### Finding the biaxial strain in the (001) plane that gives Ca2TiSiO6 (Fm-3m) a chosen effective electron mass

The question here is at which biaxial strain in the (001) plane the effective electron mass of Ca2TiSiO6 (Fm-3m) reaches 1.22 mₑ, within 0.01 mₑ. I answered it with r2SCAN+D3(BJ) calculations in the unnamed plane-wave code. The calculations can only be done at 0, +1.5, +3 and +4.5 %.

The first run, at 0 %, gives 1.08 mₑ. The first result, taken at the outermost setting, was under the target. The search can only move one way from there, so +3 % followed, giving 1.17 mₑ. Following a straight line through the last two points, the target lies near +4.7 %. The next run is therefore at +4.5 %. It gives 1.22 mₑ. The result matches 1.22 mₑ within the tolerance. So the search stops after three runs.